# Pressure required for a target density in K5AuI2O2 (Pbam)

Target: a density of 4.698 g/cm³ for K5AuI2O2 (Pbam), within 0.030 g/cm³. Variable: pressure. Method: PBEsol in Quantum ESPRESSO 7.5. Runs are available only at 0, 1, 2 and 4 GPa.

At 0 GPa the result is 4.171 g/cm³.
The result so far is too low, and pressure raises the density. This points to 1 GPa, which gives 4.329 g/cm³.
The last two runs, joined by a straight line, put the target near 3.3 GPa. The run at 4 GPa, the closest setting available, gives 4.705 g/cm³.
The target was 4.698 g/cm³. This result is within tolerance, and the search stops here.